**Finding the strain along [001] under uniaxial stress that gives TiO2 (P4_2/mnm) a chosen transverse strain**

Here is our question. At which strain along [001] under uniaxial stress does the transverse strain of TiO2 (P4_2/mnm) reach -0.329 %, within 0.070 %? We answer it with PBE calculations in VASP. Keep in mind that only a few settings are available. They are -2, -1, +1 and +2 %.

First we try +2 %. We obtain -0.688 %.

The current value is too low. Here the physics helps, since a crystal that is stretched in one direction usually shrinks across it. The next setting is therefore +1 %. It gives -0.345 %.

This value lies within the tolerance. The search ends after two runs.